At which biaxial strain in the (111) plane does the maximum zone-centre phonon frequency without LO shift of CdS (zinc blende) come to 233 cm⁻¹, within 1 cm⁻¹? Calculations with PBE in Quantum ESPRESSO 7.5 answer this. The accessible settings are limited to -3, -1.5, 0, +1.5 and +3 %.

Starting at 0 %, the calculation gives 216 cm⁻¹.

Since the result falls short of the target and a single point gives no direction, a probe at -1.5 % follows. It returns 224 cm⁻¹.

From a straight line through the two latest results, the target falls at roughly -3.2 %. The closest available setting is -3 %. It yields 233 cm⁻¹.

The target of 233 cm⁻¹ is met within tolerance, and the search stops here.